# Finding the biaxial strain in the (10-10) plane at which GaIn2Sb3 (P3m1) reaches the wanted volume per atom

To see where the volume per atom of GaIn2Sb3 (P3m1) comes to 36.2 Å³ within 0.1 Å³, I varied the biaxial strain in the (10-10) plane and calculated each case with SevenNet-l3i5 in SevenNet 0.13.0. Any run I do has to be at one of 0, +1.5, +3 and +4.5 %, as no other settings are possible.

I began with 0 %, which gave 34.5 Å³. The value so far was too low. Since stretching a crystal usually gives it more volume, I knew which side to go to, and the next run at +3 % gave 35.6 Å³. Following a straight line through the last two results, I expected the target near +4.6 %. So I tried +4.5 %, the nearest setting, and got 36.2 Å³. That falls within the tolerance, so I did not need further runs. It took three runs in all.